Which of the crystals that contain gallium has the wanted minimum direct gap

The question: which of 15 crystals that contain gallium has a minimum direct gap of 1.7 eV, within 0.1 eV? The minimum direct gap is calculated with RPBE in Quantum ESPRESSO 7.5, for one candidate at a time. Before these calculations, each crystal structure had been relaxed with PBE.

The known values of mean atomic mass for the candidates are as follows.

```
candidate,structure,mean atomic mass (u)
AlGaIn2O6,Cm,42
AlGaBN3,P3m1,25
GaInBi2O6,P-6m2,70
AlGa2P3,P3m1,43
ScAlGa2O6,Cm,31
Al3Ga5O12,P1,31
GaInBN3,P3m1,40
AlGa2As3,P3m1,65
Ga2O3,C2/m,37
Ga3InP4,R3m,56
YGa2BN4,Pm,37
ScGaN2,R-3m,36
ScGaBN3,P3m1,28
GaInO3,C2/m,47
Al2GaAs2P,I-4m2,51
```

We use a rule from earlier results for crystals that contain gallium. A higher mean atomic mass usually comes with a smaller minimum direct gap. This guides the choice.

The first candidate is Ga3InP4. Its minimum direct gap comes out at 1.0 eV.

The result is below the target. We move to GaInO3, with a lower mean atomic mass of 47 u. Its result is 1.6 eV.

The search ends here. This crystal is the one.